Candidates are 8 sheets that contain selenium. Want effective hole mass at 0.229 mₑ, within 0.030 mₑ. PBE+D3(BJ) in Quantum ESPRESSO, one at a time.

Earlier calculations give the minimum direct gap of each candidate. They are listed below.

```
candidate             form  minimum direct gap (eV)
Sn2Se3S       single layer                    0.887
GaIn5Te2Se4   single layer                    1.082
Bi2Sb4Te3Se6  single layer                    1.133
In8Se5S3      single layer                    1.802
Bi2Se3            2 layers                    0.537
Sn5Se7S3      single layer                    0.801
Bi2Sb4Te6Se3  single layer                    1.044
GaInTeSe          2 layers                    0.291
```

For sheets that contain selenium, a larger minimum direct gap mostly goes with a larger effective hole mass. That is from earlier results. We use it to pick the next candidate.

1. First candidate: Bi2Se3. Effective hole mass: 0.429 mₑ.
2. Too high. Next comes GaInTeSe, whose minimum direct gap is smaller at 0.291 eV. Its result is 0.223 mₑ.

This crystal is the one we wanted. Search done after two runs.